Question: at which strain along [100] under uniaxial stress does the density of Ni2PdPt (C2/m) reach 13.593 g/cm³, within 0.009 g/cm³? Calculations with EAM in LAMMPS answer it. Runs are available only at -2, -1, 0, +1 and +2 %.

The search starts at +2 %. The result is 13.450 g/cm³. So far the value is too low. The search moves to 0 % because stretching a crystal usually lowers its density. Result: 13.545 g/cm³.

A linear estimate from the last two runs puts the target at about -1.0 %. The next run is at -1 %, the nearest setting. Result: 13.589 g/cm³. This meets the target of 13.593 g/cm³. No further runs.